The target is a maximum zone-centre phonon frequency without LO shift of 736 cm⁻¹ for SiC (zinc blende), with an accepted deviation of 1 cm⁻¹. The required biaxial strain in the (001) plane is found from a series of MACE-MPA-0 calculations in MACE 0.3.16. Only the settings 0, +0.5, +1 and +1.5 % are available for runs.

At 0 %, a value of 745 cm⁻¹ is obtained in the first run.
With the first run made at a limit of the range and its value too high, settings on only one side are left for consideration. +1 % is selected next. The result is 736 cm⁻¹.
This result is accepted as within the tolerance, and the search is concluded.